### The mean nearest-neighbour distance of SnO2 (rutile) as a function of shear strain between [001] and [100]

We look for the shear strain between [001] and [100] that brings the mean nearest-neighbour distance of SnO2 (rutile) to 2.080 Å, to within 0.001 Å, calculating with MACE-MPA-0 in MACE. Calculations were possible only at 0, +1.2, +2.4 and +3.6 %.

We start at 0 %, which gives 2.086 Å.

Our first run used the outermost setting there is, and the value it gave is too high. That leaves just one side to explore, so we move on to +1.2 %, which yields 2.081 Å.

The result is within the tolerance, so the search is complete after two runs in total.